**Matching a wanted density within crystals that contain nitrogen**

Target: a density of 12.0 g/cm³, with a tolerance of 0.3 g/cm³, from a pool of 9 crystals that contain nitrogen. We calculate candidates one by one with PBE in VASP.

The mean atomic mass of each candidate is already known and listed here.

```
candidate            mean atomic mass (u)
Hf3Cr3CN5 (P3m1)                       64
Hf2NbN3 (P-3m1)                        82
Ta2Nb4C3N3 (Pm)                        68
HfCr3N4 (Pm-3m)                        49
AlIn2N3 (Cmc2_1)                       50
KNaCu2Mo2N4 (P-42m)                    44
Al2Ga2PN3 (Fmm2)                       33
ZrHfTaN3 (P2_1/m)                      82
Al2AsN (P3m1)                          36
```

For crystals that contain nitrogen, earlier results point to a pattern: when the mean atomic mass is higher, the density is mostly higher as well. We choose candidates with that in mind.

The first calculation, for Al2Ga2PN3, gives a density of 4.2 g/cm³.

Too low. We move to a higher mean atomic mass and take ZrHfTaN3, with 82 u, which gives 11.9 g/cm³.

This is the crystal we were after, found after two runs.